The question addressed here is at which strain along [0001] under uniaxial stress the transverse strain of B2SbAs (R3m) reaches −0.326 %, within 0.040 %, and it is answered by PBEsol calculations in Quantum ESPRESSO. Calculations are available only at -3, -1.5, +1.5 and +3 %, so the answer can be given only in terms of these settings.

A first calculation at −3 % gives a value of 0.438 %.

The value obtained so far is too high, and since a crystal that is stretched in one direction usually shrinks across it, the next run was placed at +1.5 %, which gave −0.181 %.

From a straight line through the last two results, the target should be reached at about +2.6 %, and the run at the nearest available setting, +3 %, yields −0.334 %.

This falls within the tolerance around the target of −0.326 %, so the search closes after three runs.